# WMoN2 (Pmm2): setting the Fermi velocity by biaxial strain in the (100) plane

Goal: find the biaxial strain in the (100) plane at which WMoN2 (Pmm2) has a Fermi velocity of 5.381 ×10⁵ m/s within 0.010 ×10⁵ m/s, using PBE calculations in the unnamed plane-wave code. Sampling is restricted to -3, -2, -1 and 0 %, with nothing in between.

The search begins at 0 %, with a result of 5.168 ×10⁵ m/s. Starting from an extreme setting gave a value that was too low. That leaves settings on one side only, and -2 % comes next, with a result of 5.334 ×10⁵ m/s. A straight line through the last two runs reaches the target at about -2.6 %. The nearest available setting, -3 %, gives 5.383 ×10⁵ m/s. This falls within the tolerance, so the search for 5.381 ×10⁵ m/s ends with three runs.

Each run named in the text is listed here, earliest first.

\begin{tabular}{lr}
\hline
strain (\%) & mean Fermi velocity (×10⁵ m/s) \\
\hline
0 & 5.168 \\
-2 & 5.334 \\
-3 & 5.383 \\
\hline
\end{tabular}